Adjusting the number of layers to reach a required minimum direct gap of ZnGeBr6 (R3)

The aim is to find the number of layers that brings the minimum direct gap of ZnGeBr6 (R3) to 1.393 eV, with a tolerance of 0.008 eV. Runs were done with PBE+D3(BJ) in VASP. Runs can only be performed at the following settings: 1, 2, 3 and 5 layers.

At 1 layer, a value of 1.470 eV is obtained. The first run was made at an extreme of the available settings, and its result was too high. Only settings on one side therefore remain, so 2 layers was tried next. This gave 1.428 eV. The change was in the right direction but too small, so the next run was made further on, at 3 layers. This gives 1.393 eV. The result is close enough to the target of 1.393 eV, and three runs were needed in total.

All runs described above are listed below in the order in which they were carried out.

```
layers	minimum direct gap (eV)
1	1.470
2	1.428
3	1.393
```